At which pressure does the density of LuNiSb (half-Heusler) come to 10.61 g/cm³, within 0.03 g/cm³? This is answered with calculations in GPAW 26.7.0, using LDA. The only settings that can be computed are 0, 2, 4 and 8 GPa.

We begin with a run at 0 GPa. This gives 10.38 g/cm³.

The current value is too low. From physics, pressure raises the density. The search therefore moves to 4 GPa. This run gives 10.71 g/cm³.

The last two runs define a straight line. That line meets the target at about 2.8 GPa. The next run is at the nearest available setting, 2 GPa, and gives 10.55 g/cm³.

No available setting meets the target. The results for 2 GPa and 4 GPa lie on either side of 10.61 g/cm³. Both miss the tolerance. The closest is 2 GPa, which gives 10.55 g/cm³. Straight-line interpolation puts the target at about 2.7 GPa.

The runs described above are summarized in the next table. Their order is the order in which they were made.

```
pressure (GPa)  density (g/cm³)
0                         10.38
4                         10.71
2                         10.55
```